Screening crystals that contain oxygen for a target Young's modulus

Among 11 crystals that contain oxygen, the aim is to find one with a Young's modulus of 243 GPa, within 7 GPa. The Young's modulus is calculated with PBEsol in the unnamed plane-wave code, one candidate at a time.

Previous calculations have determined the formation energy of all candidates. The table gives these results.

\begin{tabular}{lrr}
\hline
candidate & structure & formation energy (eV/atom) \\
\hline
Ge3Se4O2 & P1 & -0.5884 \\
SrGa2Ge2O8 & P-3 & -2.0387 \\
Ba2NbBiO6 & P4/mmm & -2.4113 \\
TiAlO3 & R3c & -2.9118 \\
Ba2Mn2As2O & P6\_3/mmc & -1.0084 \\
Ta2NbWO8 & Imm2 & -2.4625 \\
Mg6TeSeO12 & R-3 & -2.0899 \\
MoO3 & P6/mmm & -1.9023 \\
BaSrZrTiO6 & Pmmm & -3.2809 \\
Sc3ZnGaCdO8 & R3m & -2.6226 \\
TiWO5 & Pmn2\_1 & -2.5052 \\
\hline
\end{tabular}

Among crystals that contain oxygen, a higher formation energy mostly goes with a smaller value of the Young's modulus, according to earlier results. The search uses this relation. For the first candidate, Ba2Mn2As2O, the Young's modulus is 80 GPa. Too low a value calls for a lower formation energy. The candidate Sc3ZnGaCdO8, with -2.6226 eV/atom, is calculated next and gives 162 GPa. The result is below the target. Moving to a lower formation energy leads to BaSrZrTiO6, whose formation energy is -3.2809 eV/atom. The calculation gives 242 GPa. The candidate BaSrZrTiO6 gives 242 GPa and so meets the target of 243 GPa. In all, three runs were made.